For ZrMnIrGe (F-43m), the volume per atom depends on the share of Ge replaced by Si. Using r2SCAN in the unnamed plane-wave code, we search for the share of Ge replaced by Si that gives 14.48 Å³, within 0.03 Å³. Consider only 0, 33.3, 66.7 and 100 %, since runs at any other setting are not possible here.

We begin at 0 % and obtain 14.85 Å³. The first value is too high, and it was obtained at an end of the range. Only one direction is left. Setting 66.7 % gives 14.49 Å³. The tolerance is satisfied, and the search is complete.